### Crystals of three elements: identification of a crystal with a target minimum direct gap

The task is to find which of 11 crystals of three elements has a minimum direct gap of 3.57 eV, within 0.10 eV. The minimum direct gap is calculated for one candidate at a time with PBE+D3(BJ) in VASP. Values of formation energy for each candidate, from earlier calculations, are listed below.

```
candidate	structure	formation energy (eV/atom)
Mo2TeS3	Pmn2_1	-0.81
AlB3N4	P-43m	-1.06
SnSeS	I2_12_12_1	-0.35
Ga2TeSe	P6_3mc	-0.40
In4Se3S	P-6m2	-0.50
LaAlTe3	P3m1	-0.83
Ga5InSe6	Cm	-0.54
CaSnF4	P4/nmm	-3.04
Sn5Se9S	P3m1	-0.38
BNO2	Pmm2	-0.72
Hf3Se2S4	P3m1	-1.57
```

The selection uses a trend from earlier results for crystals of three elements: where the formation energy is higher, the minimum direct gap is mostly smaller.

For Hf3Se2S4, the first candidate, the calculated minimum direct gap is 1.32 eV. Below target. Next is CaSnF4, with a lower formation energy (−3.04 eV/atom). Result: 3.61 eV. With this result the target of 3.57 eV is met. This is the crystal sought.